For Ca (fcc), the pressure is sought at which the mean nearest-neighbour distance equals 3.788 Å within a tolerance of 0.006 Å. The mean nearest-neighbour distance is calculated with PBEsol using ABINIT 10.8.3. Calculations are available only at 0, 0.5, 1 and 2 GPa.

Initially, a run is made at 0.5 GPa. It returns 3.822 Å. Because pressure usually brings the atoms closer together, a value that is too high points to 2 GPa as the next setting. This run gives 3.735 Å. On a linear estimate from the last two points, the target would be met at about 1.09 GPa. A run at 1 GPa, the nearest setting available, gives 3.791 Å. This is within the tolerance of the target, and the search ends here.

The following table gives all runs in the order in which they were made.

```
pressure (GPa)	mean nearest-neighbour distance (Å)
0.5	3.822
2	3.735
1	3.791
```